Picking a crystal by minimum direct gap from sheets that contain tungsten

Aim: find which of 12 sheets that contain tungsten reaches a minimum direct gap of 1.76 eV, give or take 0.02 eV. Method PBEsol, program Quantum ESPRESSO 7.5, one crystal at a time.

Earlier calculations give the following mean nearest-neighbour distance for the candidates:

```json
[
  {"candidate": "W2MoTe6", "mean nearest-neighbour distance (Å)": 2.71},
  {"candidate": "W3MoTe2Se6", "mean nearest-neighbour distance (Å)": 2.55},
  {"candidate": "WMo2S6", "mean nearest-neighbour distance (Å)": 2.39},
  {"candidate": "WMoTeSe3", "mean nearest-neighbour distance (Å)": 2.55},
  {"candidate": "W2MoO6", "mean nearest-neighbour distance (Å)": 2.02},
  {"candidate": "W2Se3S", "mean nearest-neighbour distance (Å)": 2.46},
  {"candidate": "W2MoSe6", "mean nearest-neighbour distance (Å)": 2.52},
  {"candidate": "WO2", "mean nearest-neighbour distance (Å)": 2.03},
  {"candidate": "WMoSe3S", "mean nearest-neighbour distance (Å)": 2.46},
  {"candidate": "Cu2WS4", "mean nearest-neighbour distance (Å)": 2.25},
  {"candidate": "W2SeS3", "mean nearest-neighbour distance (Å)": 2.42},
  {"candidate": "WMoO4", "mean nearest-neighbour distance (Å)": 2.02}
]
```

In earlier results for sheets that contain tungsten, mean nearest-neighbour distances and minimum direct gaps mostly move in opposite directions, a larger mean nearest-neighbour distance with a smaller minimum direct gap. That guides which candidate I try.

Run 1 is W2MoTe6, giving 1.17 eV.

That is below the target. I move to a smaller mean nearest-neighbour distance and take Cu2WS4 (2.25 Å), which gives 2.00 eV.

Taking the last two results as a straight line, the target lies at a mean nearest-neighbour distance near 2.38 Å, so I calculate WMo2S6 (2.39 Å) next: 1.75 eV.

This is the crystal sought. Search finished after three runs.